Looking through crystals with the rutile structure for a wanted mean nearest-neighbour distance

Search over 8 crystals with the rutile structure for a mean nearest-neighbour distance of 2.33 Å, to within 0.03 Å. Calculations: PET-OMAD-S in UPET, one crystal at a time.

The mean atomic mass of each candidate is already known:

```
candidate	mean atomic mass (u)
Cs2O	93.9
CaCl2	37.0
GeTe2	109.3
ZnF2	34.5
PbCl2	92.7
GeSe2	76.9
HfO2	70.2
GeO2	34.9
```

Past results for crystals with the rutile structure: where the mean atomic mass is higher, the mean nearest-neighbour distance is mostly larger too. Choosing candidates on that basis.

Began with GeO2 and got 1.88 Å. Since the last result is too low, tried HfO2 (a higher mean atomic mass, 70.2 u) and got 2.08 Å. That is below the target. Moved to a higher mean atomic mass with PbCl2, at 92.7 u. Result: 2.87 Å. A straight line through the last two results puts the target at a mean atomic mass of about 77.3 u. Nearest of those left is GeSe2, at 76.9 u, and it gives 2.51 Å. Stopping the search here. Judging by the results and the rule behind the search, the wanted mean atomic mass should lie between 70.2 u and 76.9 u, and there is no untried candidate in that range. Closest so far is GeSe2 at 2.51 Å, against a target of 2.33 Å.